### Dependence of the formation energy of CdNi2Pb (P-6m2) on the share of Cd replaced by Hg and search for a target value

The share of Cd replaced by Hg at which the formation energy of CdNi2Pb (P-6m2) reaches 0.0493 eV/atom, within 0.0020 eV/atom, is determined from calculations with PBE in VASP. Only the settings 0, 33.3, 66.7 and 100 % could be sampled in the runs.

At 100 %, a value of 0.0671 eV/atom is obtained. With the first run placed at the extreme setting and its value too high, all remaining candidates lay on one side. Of these, 66.7 % was calculated next and yielded 0.0491 eV/atom. Since the deviation from 0.0493 eV/atom is within the tolerance, this setting was accepted and the search was terminated after two runs. An interpolation between the runs places the exact value of 0.0493 eV/atom at about 67.1 %.